## SiO2 (rutile): setting the band gap by strain along [110] under uniaxial stress

For SiO2 (rutile), the band gap depends on strain along [110] under uniaxial stress. Which value gives 8.950 eV, within 0.020 eV? GLLB-SC calculations in GPAW decide. Structure relaxation was done separately, with PBEsol. Only a limited set of settings is available. It consists of -3.6, -2.4, -1.2 and 0 %.

Run one is at -2.4 %. It yields 8.860 eV. Too low, then. With one run, the direction is not yet clear. We try -3.6 % next and get 8.960 eV. It meets the tolerance. In total the search took two runs.